## Matching a wanted density within crystals that contain tellurium

This section looks for a density of 5.35 g/cm³, within 0.08 g/cm³, among 15 crystals that contain tellurium. We compute the density of each candidate separately, with PBE in VASP.

We already know the mean atomic mass of every candidate. The values are listed here.

```
candidate           mean atomic mass (u)
MnZn5Te6 (P3m1)                    95.62
Cd8TeSe6S (F-43m)                  95.80
GeAs2Te2S2 (Imm2)                  77.40
Sn3TeSeS (Imm2)                    99.13
Sn2TeSe (P-6m2)                   111.00
CaTe (rock salt)                   83.84
ZnCd3Te2Se2 (Cm)                  101.97
La4TeS3O4 (Cm)                     70.28
TeO2 (P4_12_12)                    53.20
MgSnTe2 (P4/mmm)                   99.55
Mg4Te2SeS (Imm2)                   57.93
Nb3Te5Se (Cm)                     110.63
InSbTe2O2 (Cmmm)                   87.30
MgCdTeS (Cm)                       74.09
SrLi3GaTe4 (P-43m)                 76.51
```

The choice follows a trend seen in earlier results for crystals that contain tellurium. Those with a higher mean atomic mass mostly have a higher density. First comes ZnCd3Te2Se2. Its result is 5.44 g/cm³. This is too high. So a crystal with a lower mean atomic mass is next: MgSnTe2, with a mean atomic mass of 99.55 u. It gives 5.51 g/cm³. This result goes the wrong way. By the rule of thumb, MgSnTe2 should have come closer. Clearly the mean atomic mass is not the only factor. The search continues. Since the result is too high, MnZn5Te6 comes next. Its mean atomic mass of 95.62 u is lower. The calculation gives 5.30 g/cm³. This is the crystal that was sought.